What biaxial strain in the (001) plane gives HfO2 (Pca2_1) the density we are after

The aim here is to find the biaxial strain in the (001) plane at which HfO2 (Pca2_1) has a density of 10.9 g/cm³, give or take 0.1 g/cm³, using calculations with PBEsol in VASP. The calculations can only be run at a fixed set of settings, however: -1.5, 0, +1.5 and +3 %.

The opening run is made at 0 % and returns 10.7 g/cm³. At this point the value is too low. It is well established that stretching a crystal usually lowers its density, so -1.5 % is the sensible next step. It gives 10.9 g/cm³. This falls within the tolerance of the target, and the search ends after two runs.